Which of 12 films that contain antimony has a band gap of 1.1 eV, within 0.1 eV? Candidates are calculated one at a time with PBE in VASP 6.6.1.

Values of the mean nearest-neighbour distance from earlier calculations are available for the candidates and are summarised below.

| candidate | crystal structure | film | mean nearest-neighbour distance (Å) |
|---|---|---|---|
| Al5Ga5In5Sb6As9(010) | – | 10 Å, Sb at the surface | 2.5415 |
| Al2GaSb2As(100) | Imm2 | 8.6 Å | 2.5456 |
| Ge2Sb3(11-20) | – | 11 Å, Ge at the surface | 2.7085 |
| AlSb(11-20) | wurtzite | 4.4 Å | 2.6451 |
| GaInSbP(11-20) | R3m | 4.3 Å | 2.4770 |
| FeSb(11-20) | NiAs type | 6.0 Å | 2.5547 |
| NaSb(001) | P2_1/c | 16.7 Å | 3.0639 |
| ScAlSb2(001) | – | 12 Å, Al at the surface | 2.8764 |
| Na2BiSbO4(100) | C2 | 11.8 Å | 2.1241 |
| LiPd2Sb(110) | Heusler | 4.5 Å | 2.6643 |
| Na3Sb(10-10) | P6_3/mmc | 4.6 Å | 2.8692 |
| Al3SbAsP(010) | Imm2 | 4.1 Å | 2.4143 |

For films that contain antimony, earlier results indicate that the band gap is mostly smaller when the mean nearest-neighbour distance is larger. This rule guided the next choice. Starting with ScAlSb2(001), the calculated band gap is 0.0 eV. Too low a value calls for a smaller mean nearest-neighbour distance. The next candidate, GaInSbP(11-20) with 2.4770 Å, gives 1.5 eV. A straight line through the last two results puts the target at a mean nearest-neighbour distance of about 2.5835 Å. Of the candidates left, FeSb(11-20) comes nearest, with 2.5547 Å, and it gives 0.0 eV. From the last two results, a linear estimate gives roughly 2.4977 Å for the mean nearest-neighbour distance. The candidate left that comes nearest is Al5Ga5In5Sb6As9(010) (2.5415 Å). It gives 0.3 eV. Based on the results and the rule used to guide the search, the crystal sought should have a mean nearest-neighbour distance between 2.4770 Å and 2.5415 Å. None of the remaining candidates falls within these limits, so the search was stopped. The nearest value came from GaInSbP(11-20) (1.5 eV).